Screening crystals of space group R-3m that contain sulfur for a target minimum direct gap

Which of 11 crystals of space group R-3m that contain sulfur has a minimum direct gap of 3.08 eV, to within 0.20 eV? We calculate the minimum direct gap for one candidate at a time, using G0W0@PBE in VASP. These calculations start from crystal structures that had been relaxed with another method, namely PBE.

The mean atomic mass is already known for all the candidates. It is listed below.

<table>
<tr><th>candidate</th><th>mean atomic mass (u)</th></tr>
<tr><td>SrMgS2</td><td>44.0</td></tr>
<tr><td>MgS2</td><td>29.5</td></tr>
<tr><td>Pb2SeS</td><td>131.4</td></tr>
<tr><td>InCo3SnS2</td><td>67.8</td></tr>
<tr><td>CaMgS2</td><td>32.1</td></tr>
<tr><td>BaMgS2</td><td>56.4</td></tr>
<tr><td>KSbS2</td><td>56.2</td></tr>
<tr><td>KYS2</td><td>48.0</td></tr>
<tr><td>KBiS2</td><td>78.0</td></tr>
<tr><td>NaInS2</td><td>50.5</td></tr>
<tr><td>RbYS2</td><td>59.6</td></tr>
</table>

In earlier results for crystals of space group R-3m that contain sulfur, the mean atomic mass and the minimum direct gap mostly move in opposite directions, with a higher mean atomic mass going with a smaller minimum direct gap. This tells us which candidate to pick.

We begin with SrMgS2, which gives a minimum direct gap of 4.33 eV.

Since the value is too high, we look for a higher mean atomic mass. InCo3SnS2 has 67.8 u, and its result is 0.62 eV.

If we draw a straight line through the last two results, the target falls at a mean atomic mass of roughly 52.0 u. The closest remaining candidate is NaInS2 (50.5 u), which gives 2.98 eV.

This is close enough, so this crystal is our answer after three runs.